The question is at which pressure the minimum direct gap of Ga2O3 (R-3c) reaches 2.67 eV, within 0.02 eV. Calculations with PBE in VASP answer it. Only the settings 0, 1.5, 3 and 6 GPa are available for runs.

Starting at 0 GPa gives a value of 2.57 eV. The opening run used the extreme setting at one end. Its value lay below the target. The remaining candidates all lie on one side of it. Of these, 1.5 GPa comes next. It yields 2.66 eV. The result matches the target of 2.67 eV within the tolerance. The search stops after two runs.